The question was at which thickness of a film with (010) faces the band gap of Cd3TeSeS (Imm2) reached 1.92 eV, within 0.03 eV. We answered it with HSE06@PBE calculations in GPAW. A prior relaxation with PBE supplied the crystal structures. Runs were possible only at 4.4, 6.6, 8.9 and 11.1 Å.

A first run at 4.4 Å came out at 2.35 eV. The first run sat at the edge of the available settings, and its value came out too high. That left one side to search. 6.6 Å came next and gave 1.91 eV. The target was 1.92 eV, and this result fell within the tolerance. The search ended.